We look for the biaxial strain in the (0001) plane that brings the minimum direct gap of SrSb2O6 (P-31m) to 3.037 eV, allowing a tolerance of 0.020 eV. The calculations use PBE in Quantum ESPRESSO. Since calculations could be done at -3.6, -2.4, -1.2 and 0 % only, the question must be answered among these values.

Starting at −1.2 %, we find 3.224 eV.

Too high so far. Since one run alone does not show which way to go, a second one follows at 0 %, yielding 3.046 eV. This is within the tolerance, so the search ends here.